Density across crystals that contain antimony: a screening study

This search covers 14 crystals that contain antimony, and the aim is a density of 5.3 g/cm³ within 0.2 g/cm³. Candidates are calculated one by one with SevenNet-0 in SevenNet.

The following table gives the mean atomic mass of each candidate, which is already known.

| candidate | structure | mean atomic mass (u) |
|---|---|---|
| Mn2BiSb | P-6m2 | 110.2 |
| FeSb2 | Pnnm | 99.8 |
| Sr2Ti2Sb2OF2 | I4/mmm | 63.2 |
| ScBSb2 | Amm2 | 74.8 |
| Mg3SbN | Pm-3m | 41.7 |
| MgZn5Sb4 | P-42m | 83.8 |
| Al3SbAs2 | I-4m2 | 58.8 |
| Gd2AuSb4 | P-4m2 | 142.6 |
| InAu4Sb | F-43m | 170.7 |
| NaSbSe2 | R-3m | 75.7 |
| TaSbO5 | Cmcm | 54.7 |
| Li2CuHgSb2 | P3m1 | 86.9 |
| TaSbS5 | I4mm | 66.1 |
| CaFe4Sb12 | Im-3 | 101.4 |

In earlier results for crystals that contain antimony, the density is mostly higher where the mean atomic mass is higher. This is used to choose the next candidate.

First in line is Li2CuHgSb2, whose density is 6.8 g/cm³. With the result too high, TaSbS5 is chosen for its lower mean atomic mass of 66.1 u. It yields 3.1 g/cm³. According to a straight line through the last two points, a mean atomic mass of about 78.5 u should meet the target. The closest remaining choice, NaSbSe2 at 75.7 u, gives 4.7 g/cm³. This is too low, so a crystal with a higher mean atomic mass is next: MgZn5Sb4, with 83.8 u. It gives 5.3 g/cm³. This meets the target: MgZn5Sb4 gives 5.3 g/cm³, after four runs in all.